**A crystal with the wanted density among crystals of space group Immm that contain ruthenium**

You want to know which of 10 crystals of space group Immm that contain ruthenium comes to a density of 11.70 g/cm³, give or take 0.20 g/cm³. I work through them one at a time with PBEsol in VASP 6.6.1. For each candidate, the mean atomic mass is already known. The table gives it.

```
candidate	mean atomic mass (u)
Ni2RuSi6	43.00
CoRu3	90.54
RuP2	54.34
Al8RuOs3	73.97
NiRu2Si6	47.70
Al8Ru3Os	59.11
AlRu3	82.55
Cu2Ru	76.05
Ir3RuO8	67.14
NiRu3	90.48
```

The choice follows a trend from earlier results for crystals of space group Immm that contain ruthenium: a higher mean atomic mass mostly comes with a higher density.

1. The first candidate is AlRu3, with a density of 10.28 g/cm³.
2. That is too low, so I take a crystal with a higher mean atomic mass next: CoRu3, whose mean atomic mass is 90.54 u. It gives 11.72 g/cm³.

That is within the tolerance, so this is the crystal the search was for.